Runs with PET-MAD-S 1.6 in UPET determine the biaxial strain in the (001) plane at which InCu6Bi (Pmm2) has a mean nearest-neighbour distance of 2.5967 Å, within 0.0010 Å. Only the settings -1.5, 0, +1.5 and +3 % are available for this search.

Starting at -1.5 %, the calculation gives 2.5698 Å.

The value so far is too low. Since stretching a crystal usually moves its atoms apart, the search moves to 0 %, which gives 2.5824 Å.

A linear estimate from the last two runs puts the target near +1.7 %. The run at +1.5 %, the closest setting available, gives 2.5928 Å.

The direction is right, the step too small. The next run, at +3 %, gives 2.5972 Å.

The value falls within the tolerance of the target, which ends the search.

Between the runs, interpolation gives about +2.83 % for exactly 2.5967 Å.